The question here is which biaxial strain in the (0001) plane brings the minimum direct gap of BN (P6_3/mmc) to 3.370 eV, within 0.004 eV. We answer it with non-SCC DFTB+LJ calculations in DFTB+. For the geometry, an earlier relaxation with rev-vdW-DF2 was used. The possible settings are -2, -1, 0, +1 and +2 %. Runs at other values are not an option.

The search opens at 0 %, with a result of 3.401 eV. That lies above the target. To see which way to go, a second run is made at -1 %, and it gives 3.425 eV. On a straight line through the last two points, the target sits at about +1.3 %. The closest setting available is +1 %, with a result of 3.379 eV. The step was in the right direction but too short, so we go on to +2 % and get 3.357 eV. The target of 3.370 eV turns out to lie in a gap between two neighbouring settings, +1 % and +2 %. Neither result is within the tolerance, so no setting qualifies. The closer one is +1 %, with 3.379 eV, and a straight-line estimate between them places the target at about +1.4 %.